The question here is at which pressure the Grüneisen parameter of ScN (rock salt) reaches 1.69, within 0.01. Calculations with PET-OMAD-S in UPET 0.3.1 answer it. Keep in mind that we can only run the calculations at 0, 1.5, 3 and 6 GPa, so the answer has to be one of those settings.

At 0 GPa, the starting point, the result is 1.64. Starting at an extreme setting has a useful consequence here: the value was too low, so every remaining candidate lies on the same side. The next run used 3 GPa and returned 1.73.

A linear estimate from the last two runs suggests 1.7 GPa. I ran the nearest available setting, 1.5 GPa, and got 1.69. That is within the tolerance, so the search stops here.